### Finding the pressure that gives a target lattice parameter a for Mg4Zn3O7 (R-3m)

For Mg4Zn3O7 (R-3m), I searched for the pressure that gives a lattice parameter a of 3.0140 Å within 0.0020 Å, using MACE-MPA-0 in MACE 0.3.16. Only 0, 2, 4 and 8 GPa can be run, and nothing in between.

The initial calculation at 0 GPa gives 3.0377 Å. Current result: too high. Pressure usually shortens the lattice parameters, so the correction points one way, and 4 GPa is the next run. It gives 3.0137 Å.

The target was 3.0140 Å, and this result is within the tolerance, which ends the search. For exactly 3.0140 Å, interpolation between the runs gives about 3.95 GPa.